Screening crystals that contain hafnium for a given effective electron mass

Question: which of 11 crystals that contain hafnium has an effective electron mass of 0.396 mₑ, within 0.050 mₑ? The effective electron mass is calculated with GLLB-SC in GPAW, one candidate at a time. Before these calculations, all structures had been relaxed with r2SCAN.

From earlier calculations, the candidates have the following values of minimum direct gap.

| candidate | structure | minimum direct gap (eV) |
|---|---|---|
| RbScHf2O6 | Amm2 | 6.85 |
| Hf2SiGeO8 | Cmm2 | 5.35 |
| ZrHf3O8 | P-4m2 | 7.56 |
| Hf2Ti2SeS7 | Cm | 0.60 |
| Hf2SnPbO6 | Amm2 | 4.22 |
| HfTiO4 | P4/mmm | 3.20 |
| ZrHfO4 | P4/nbm | 6.85 |
| ZrHfPb2O6 | R3m | 5.30 |
| HfTiSn2S8 | C2/m | 0.92 |
| HfSi2GeO8 | P3m1 | 7.39 |
| HfC | zinc blende | 1.14 |

For crystals that contain hafnium, minimum direct gap and effective electron mass mostly rise together: a larger minimum direct gap, a larger effective electron mass. This guides which candidate comes next. The search starts with ZrHf3O8. The result is 1.207 mₑ. This is too high. The next candidate is Hf2SnPbO6, whose minimum direct gap is smaller, at 4.22 eV. It gives 0.390 mₑ. This is the one that was looked for, with the target of 0.396 mₑ met.